# Finding the share of Cl replaced by Br at which CsMgCl3 (R-3m) reaches the wanted effective hole mass

At which share of Cl replaced by Br does the effective hole mass of CsMgCl3 (R-3m) come to 1.353 mₑ, within 0.050 mₑ? We answer this with PBEsol calculations in VASP 6.6.1. At present, runs can be done only at 11.1, 55.6, 77.8 and 100 %.

The first run, at 77.8 %, gives 1.210 mₑ. The value is too low, but a single run cannot tell which way to move. At 55.6 % we get 1.214 mₑ.

Right direction, too short a step. We continue to 11.1 % and get 1.469 mₑ. Outcome: no suitable setting. The results for the neighbours 11.1 % and 55.6 % enclose 1.353 mₑ, both outside the tolerance. 11.1 % is closest, giving 1.469 mₑ. The line through both results meets the target at roughly 31 %.